Finding the share of O replaced by S that gives AlCuO2 (R-3m) a chosen volume per atom

At which share of O replaced by S does the volume per atom of AlCuO2 (R-3m) reach 13.10 Å³, within 0.40 Å³? r2SCAN calculations in the unnamed plane-wave code answer this. Runs are possible at 0, 25, 50, 75 and 100 %, and at no other setting.

We start at 100 % and obtain 18.50 Å³. We start at the end of the available settings, and the value comes out too high. The remaining settings all lie on one side, so we take 75 % next and find 15.14 Å³. The last two runs, joined by a straight line, reach the target near 60 %. The run at 50 %, the nearest setting, returns 13.12 Å³. We accept this result, since it falls within the tolerance around the target 13.10 Å³. The search ends after three runs.